Which strain along [001] under uniaxial stress puts the volume per atom of TiPd (Pmma) at 14.899 Å³, within 0.006 Å³? Calculations with SOGGA in VASP 6.6.1 settle it. Runs are only available at -1, -0.5, 0, +0.5 and +1 %.

First run at 0 %, result 14.949 Å³. Since stretching a crystal usually gives it more volume and the value so far is too high, -0.5 % is the next setting to try. It gives 14.922 Å³. Drawing a straight line through the last two results gives about -0.93 %. At -1 %, the closest setting, the result is 14.895 Å³. That is within the tolerance, so the search stops here.